Finding the strain along [001] under uniaxial stress that gives Mg2SeS (P-4m2) a chosen volume per atom

Using r2SCAN+D3(BJ) in the unnamed plane-wave code, we look for the strain along [001] under uniaxial stress that brings the volume per atom of Mg2SeS (P-4m2) to 24.03 Å³, within 0.01 Å³. The runs can only be made at the following settings: -1.6, -0.8, 0, +0.8 and +1.6 %.

As a starting point, we take +1.6 %. The result is 24.11 Å³. To correct a value that is too high, we use the fact that stretching a crystal usually gives it more volume. This leads to +0.8 %, and the run gives 24.07 Å³. If we draw a straight line through the last two results, it meets the target at roughly 0.00 %. We use the closest setting, 0 %, and obtain 24.04 Å³. That is close enough to 24.03 Å³, and no further runs are needed.